Using VASP at the PBEsol level, we search for the strain along [010] under uniaxial stress that brings the density of Cu3Sn (Pmmn) to 9.23 g/cm³ within 0.01 g/cm³. Within this study, simulations are restricted to -2.4, -1.2, 0, +1.2 and +2.4 %.

Starting from 0 %, the result is 9.27 g/cm³.

At this stage the result is too high. It is known that stretching a crystal usually lowers its density. The search therefore moves to +1.2 %, which yields 9.24 g/cm³.

Since this matches the target of 9.23 g/cm³ within the tolerance, no further runs are needed.